**Finding the shear strain between [11-20] and [0001] at which Ge (P6_3/mmc) reaches a target mean nearest-neighbour distance**

The question here is at which shear strain between [11-20] and [0001] the mean nearest-neighbour distance of Ge (P6_3/mmc) reaches 2.4595 Å, within 0.0005 Å. Calculations with PET-MAD-S 1.6 in UPET are used to answer it. Within this work, runs are possible at 0, +1.2, +2.4 and +3.6 % and at no other settings.

With +3.6 % as the first setting, the result is 2.4530 Å. Because the opening run already used the outermost setting and came out too low, the search could move in one direction only. The next run used +2.4 %, with the result 2.4561 Å.

Drawing a straight line through the last two results puts the target at about +1.1 %, so the next run is at +1.2 %, the nearest setting available. It gives 2.4592 Å. Since this result is close enough to the target of 2.4595 Å, the search ends.

In the table below, the runs described above appear in the order in which they were carried out.

| strain (%) | mean nearest-neighbour distance (Å) |
|---|---|
| 3.6 | 2.4530 |
| 2.4 | 2.4561 |
| 1.2 | 2.4592 |